# Dependence of the volume per atom of Li2TiF6 (P4_2/mnm) on biaxial strain in the (001) plane

At which biaxial strain in the (001) plane does the volume per atom of Li2TiF6 (P4_2/mnm) come to 10.059 Å³, within 0.030 Å³? The question is addressed by calculations with PET-MAD-S 1.6, carried out in UPET. Because the runs were restricted to -4.5, -3, -1.5 and 0 %, intermediate settings are not considered here.

At 0 %, the initial calculation yields 10.523 Å³. Given that stretching a crystal usually gives it more volume, and that the present value is too high, the setting -3 % follows. Its result is 10.078 Å³. That value is acceptable, and the search is complete.